# Search over thickness of a film with (001) faces for a chosen band gap in Hg (bcc)

This section records a search for the thickness of a film with (001) faces that brings the band gap of Hg (bcc) to 1.6 eV, with a tolerance of 0.1 eV. All runs use PBE in Quantum ESPRESSO. Calculations are available only at the following settings: 3.8, 5.7, 7.6 and 9.4 Å.

At 7.6 Å, the first run yields 1.4 eV. That falls short of the target, but one point alone does not indicate which way to go. A second run at 3.8 Å gives 2.2 eV. The target lies between the results at 3.8 Å and 7.6 Å, so the next run is at 5.7 Å, between the two. It gives 1.6 eV. That is close enough to 1.6 eV, and no further runs are made. In total three runs were needed.

The table below lists every run described above, in the order in which it was carried out.

| thickness (Å) | band gap (eV) |
|---|---|
| 7.6 | 1.4 |
| 3.8 | 2.2 |
| 5.7 | 1.6 |